Among 13 crystals of space group C2/m, which reaches a Debye temperature of 567.0 K to within 20.0 K? Calculations with UPET 0.3.1 at the PET-OMat-S level, one crystal at a time, decide it.

Earlier calculations give the volume per atom of each candidate:

| candidate | volume per atom (Å³) |
|---|---|
| Hf2Ta3 | 19.752 |
| Hf2Ti3CN4 | 10.700 |
| Li2ScGaO4 | 9.828 |
| YInN2 | 13.968 |
| TaFePb2O6 | 13.029 |
| Sc4Al3N7 | 10.300 |
| Pb4Te2SeS | 31.854 |
| Ni3Ag2Sn2 | 17.501 |
| Nb5Ag3 | 18.196 |
| MnFeCo2 | 11.517 |
| YSc2AlN4 | 11.709 |
| Si4Sn | 22.989 |
| Zr2HfCrN4 | 11.259 |

Following earlier results for crystals of space group C2/m, in which a larger volume per atom mostly came with a lower Debye temperature, the choice is made accordingly.

For Hf2Ta3, the first candidate, the result is 179.8 K. Too low. Next is Li2ScGaO4, with the smaller volume per atom of 9.828 Å³, giving 568.1 K. The result is within tolerance, so this is the crystal sought, and the search ends after two runs.